# Determination of the share of Ta replaced by Nb at which Ta2O5 (Cmmm) attains a given volume per atom

The volume per atom of Ta2O5 (Cmmm) is to be brought to 13.41 Å³, with a tolerance of 0.01 Å³, by varying the share of Ta replaced by Nb. All values are obtained from LDA calculations in SIESTA 5.4.2. Calculations can be carried out at the following settings only: 0, 25, 50, 75 and 100 %.

The search is begun at 100 %, where 13.55 Å³ is found.

The first run is made at an extreme setting and yields a value that is too high. The remaining settings all lie on one side of it, so 75 % is chosen next. The result is 13.52 Å³.

As the previous step was correct in direction but short of the target, the next run is made at 25 %, giving 13.45 Å³.

The target has been approached but not reached. Continuing in the same direction, 0 % is chosen, and 13.41 Å³ is obtained.

This value is accepted, as it lies within the tolerance of the target.